To find the biaxial strain in its plane at which MoSeS (single layer) has a maximum zone-centre phonon frequency without LO shift of 412.20 cm⁻¹ (within 0.60 cm⁻¹), I ran a series of SevenNet-0 calculations with SevenNet 0.13.0. The choice is restricted to -1, 0, +1 and +2 %, since those are the only settings at which runs can be made.

A first calculation at 0 % comes out at 421.50 cm⁻¹. That is higher than wanted. To find out in which direction to move, a second run was done at −1 %, with the result 424.41 cm⁻¹. Reversing direction after a step the wrong way, the run at +2 % gives 412.19 cm⁻¹. That meets the target within the tolerance, so we can stop here.